This section determines which pressure brings the shortest interatomic distance of Mg (R-3m) to 3.048 Å within 0.010 Å, using PBEsol in the unnamed plane-wave code. Calculations are available only at -2, 0, 0.7, 3, 5, 7.5 and 10 GPa.

Beginning at 0.7 GPa, the calculation returns 3.147 Å. It is known that pressure usually brings the atoms closer together. Given a result that is too high, the search continued with 3 GPa, which gave 3.093 Å. A straight line through the previous two results crosses the target at about 4.92 GPa. Taking the nearest available setting, 5 GPa, yields 3.053 Å. With this result inside the tolerance, the search is complete.